Share of N replaced by Sb required for a target mean nearest-neighbour distance in GaIn3N4 (Pm)

The aim is to find the share of N replaced by Sb at which GaIn3N4 (Pm) has a mean nearest-neighbour distance of 2.4442 Å, to within 0.0400 Å. Calculations were performed with PET-OMat-S using UPET. Results exist for the settings 0, 25, 50, 75 and 100 % only. Intermediate settings were not computed.

The search begins at 100 %, where the result is 2.7896 Å. The search began at the end of the range of settings. That result exceeded the target, which leaves settings in only one direction. Accordingly, 75 % followed, with a result of 2.4506 Å. The search therefore ends, having required two runs in total.